We calculate the density of states near the Fermi level of 13 crystals that contain titanium one after another, with PBE in Quantum ESPRESSO, until one lands within 0.020 states/eV per atom of 0.402 states/eV per atom. The volume per atom of each candidate is known from earlier calculations and appears below.

| candidate | structure | volume per atom (Å³) |
|---|---|---|
| TiCo3Ni3W | Pmm2 | 11.68 |
| YTiO3 | P6_3/mmc | 12.93 |
| LaTiO3 | cubic perovskite | 12.38 |
| Hf3TiN4 | C2/m | 11.27 |
| Ti2CN | P-6m2 | 11.64 |
| YTiO3 | cubic perovskite | 11.73 |
| Ti4C3N | R-3m | 10.02 |
| TiFeS2 | P-3m1 | 14.53 |
| TiAl | R-3m | 16.81 |
| TiSiN | I4_1md | 11.41 |
| Hf2Ti3C2N3 | I4/mmm | 10.89 |
| TiCdSO2 | P4/mmm | 15.00 |
| TiAlCoCu | Pmmm | 13.11 |

The choice follows a trend seen in earlier results for crystals that contain titanium. Those with a larger volume per atom mostly have a higher density of states near the Fermi level. For Ti2CN, the first candidate, the calculation gives 0.368 states/eV per atom. The value is too low. Next comes YTiO3 (cubic perovskite), with a larger volume per atom of 11.73 Å³, and it gives 0.394 states/eV per atom. After two runs, YTiO3 (cubic perovskite) gives 0.394 states/eV per atom and meets the target of 0.402 states/eV per atom.